At which biaxial strain in the (0001) plane does the density of SiSn (P-6m2) reach 4.68 g/cm³? We allow a tolerance of 0.01 g/cm³ and find the answer with r2SCAN calculations in VASP 6.6.1. To answer this, we work with a short list of settings: -2.4, -1.6, -0.8 and 0 %. No other settings can be used for the runs.

We begin at 0 %. This first run gives 4.49 g/cm³. At this point the result is too low. Here a basic fact helps us: stretching a crystal usually lowers its density. Following it, we choose -0.8 % for the next run and obtain 4.55 g/cm³. A straight line through the last two runs reaches the target at about -2.53 %. The nearest setting available is -2.4 %, and it gives 4.68 g/cm³. That result lies within the tolerance, and we can stop here. The search took three runs.